### Screening crystals of three elements for a target density

The question is which of 11 crystals of three elements reaches a density of 6.64 g/cm³, within 0.30 g/cm³. We answer it by calculating one candidate after the other with RPBE in Quantum ESPRESSO 7.5.

Before any calculation, we already know the mean atomic mass of each candidate, as listed below.

| candidate | mean atomic mass (u) |
|---|---|
| In2CdO4 (spinel) | 58 |
| YAlN2 (P3m1) | 36 |
| ZrSeO (P4/nmm) | 62 |
| SiGeSn (Pmma) | 73 |
| MgAl2O4 (spinel) | 20 |
| Al3RhRu2 (P-3m1) | 64 |
| Al4PN3 (P-43m) | 23 |
| Ta2MoN3 (R32) | 83 |
| TiSiN (I-4m2) | 30 |
| TaNbC2 (P-6m2) | 74 |
| HfSiS (P4/nmm) | 80 |

For crystals of three elements, earlier results suggest that mean atomic mass and density mostly rise together. A candidate with a higher mean atomic mass is therefore likely to have a higher density, and we choose accordingly.

Starting with YAlN2, we obtain 4.06 g/cm³. Too low, then, and so the next candidate should have a higher mean atomic mass. We take In2CdO4 (58 u) and find 6.52 g/cm³. This is the crystal we were looking for, and the search ends here after two runs.